At which share of Pt replaced by Ni does PdPtSi (Amm2) reach a density of 12.5 g/cm³, within 0.2 g/cm³? I worked this out with PBE calculations in CP2K 2026.2. Keep in mind that the calculations can only be done at 0, 33.3, 66.7 and 100 %.

The run at 66.7 % came first, with 9.6 g/cm³. It came out too low. To find out which way to go, I ran 33.3 % as well and got 11.1 g/cm³. The last two runs, joined by a straight line, point to roughly 2 %. I used 0 %, the closest available, and it gave 12.4 g/cm³. With that, the target of 12.5 g/cm³ is met within the tolerance, and the search is done.